Calculations with MACE-MPA-0 in MACE seek the share of Zn replaced by Cu at which the transverse speed of sound of Mg2Zn3CdO6 (Cm) equals 2.57 km/s, within 0.02 km/s. Calculations are available only at 0, 33.3, 66.7 and 100 %.

A first calculation at 66.7 % yields 2.32 km/s. This falls short of the target. A second run is needed to find the direction. At 100 %, the value is 2.19 km/s. The last two runs define a straight line. It meets the target at about 3 %. The next run is at 0 %, the nearest setting. The result is 2.68 km/s. A straight line through the last two runs reaches the target at about 22 %. The nearest available setting is 33.3 %. It gives 2.57 km/s. The value is within the tolerance of the target, so the search stopped.

All runs are given in the following table. They appear in the order in which they were made.

| share replaced (%) | transverse speed of sound (km/s) |
|---|---|
| 66.7 | 2.32 |
| 100 | 2.19 |
| 0 | 2.68 |
| 33.3 | 2.57 |